Setting biaxial strain in the (010) plane to reach a chosen minimum direct gap in Mo2SeS3 (Pmm2)

The minimum direct gap of Mo2SeS3 (Pmm2) is to be brought to 1.016 eV, within 0.020 eV, by adjusting the biaxial strain in the (010) plane. All runs use PBE+D3(BJ) in VASP. The admissible settings are limited to 0, +1.2, +2.4 and +3.6 %.

The search begins at 0 %, which gives 1.183 eV.

An extreme setting was used for the first run, and the resulting value exceeded the target. The remaining settings all lie on one side of it. Of these, +2.4 % came next and gave 1.010 eV.

This meets the target within the tolerance. The search concludes after two runs.

An interpolation between the runs places the exact value of 1.016 eV at approximately +2.32 %.